**Screening of crystals of space group Cm that contain phosphorus by band gap**

To find a band gap of 0.832 eV within 0.060 eV among 10 crystals of space group Cm that contain phosphorus, the candidates are calculated one by one with PBEsol in Quantum ESPRESSO 7.5. Earlier calculations provide the formation energy for all candidates. These values are collected below.

```
candidate   formation energy (eV/atom)
In4As2PN                        -0.025
Al4GaInP6                       -0.480
Al5GaP4N2                       -0.600
AlGaAsP                         -0.422
GaIn4Sb4P                       -0.095
Al5GaSb2P4                      -0.350
Ga5SbAs2P2                      -0.287
Ga5As4P                         -0.328
Al3GaP4                         -0.534
InPN2O                          -0.618
```

For crystals of space group Cm that contain phosphorus, earlier results indicate that the formation energy and the band gap mostly move in opposite directions: a higher formation energy tends to accompany a smaller value of band gap. The choice of candidates follows this. First, GaIn4Sb4P is calculated, giving a band gap of 0.000 eV. This result is too low, so the next candidate has a lower formation energy: Ga5SbAs2P2, with -0.287 eV/atom. It gives 0.489 eV. A straight line through the last two results places the target at a formation energy of about -0.422 eV/atom. Of the remaining candidates, AlGaAsP comes closest with -0.422 eV/atom, and it gives 1.273 eV. A straight line through the previous two results reaches the target at a formation energy of about -0.346 eV/atom. Calculating Al5GaSb2P4, the closest remaining candidate at -0.350 eV/atom, gives 0.604 eV. After four runs, the search is closed without a result. The rule used to guide it, combined with the values found, requires a formation energy between -0.422 eV/atom and -0.350 eV/atom, and none of the candidates not yet tried lies in that range. Of the crystals computed, Al5GaSb2P4 came closest, with 0.604 eV.